Here the question is which of 10 crystals of three elements gives a volume per atom of 16.2 Å³. A deviation of 0.5 Å³ is allowed. The volume per atom is calculated candidate by candidate, using PBE in VASP. The table below shows the known mean atomic mass of each candidate.

```json
[
  {"candidate": "Tl2WCl6 (Fm-3m)", "mean atomic mass (u)": 89},
  {"candidate": "LiMg2Ge (Heusler)", "mean atomic mass (u)": 32},
  {"candidate": "GaCuSi (P4_2/mmc)", "mean atomic mass (u)": 54},
  {"candidate": "NaLuS2 (R-3m)", "mean atomic mass (u)": 66},
  {"candidate": "Ho6GaNi2 (Immm)", "mean atomic mass (u)": 131},
  {"candidate": "MnAl4Os (P4/mmm)", "mean atomic mass (u)": 59},
  {"candidate": "Mg3Zn5Te8 (Cm)", "mean atomic mass (u)": 89},
  {"candidate": "Pd4Se3S5 (R3)", "mean atomic mass (u)": 69},
  {"candidate": "CoNiCu2 (P2/c)", "mean atomic mass (u)": 61},
  {"candidate": "LaAl7Au3 (R-3c)", "mean atomic mass (u)": 84}
]
```

The choice is guided by earlier results. In crystals of three elements, the mean atomic mass and the volume per atom mostly rise together. A higher mean atomic mass points to a larger volume per atom.

1. The first candidate is Mg3Zn5Te8. Its volume per atom comes out at 31.4 Å³.
2. Too high. The next candidate needs a lower mean atomic mass. That is GaCuSi, at 54 u. Its result is 16.4 Å³.

The value lies within the tolerance. The crystal we wanted has been found.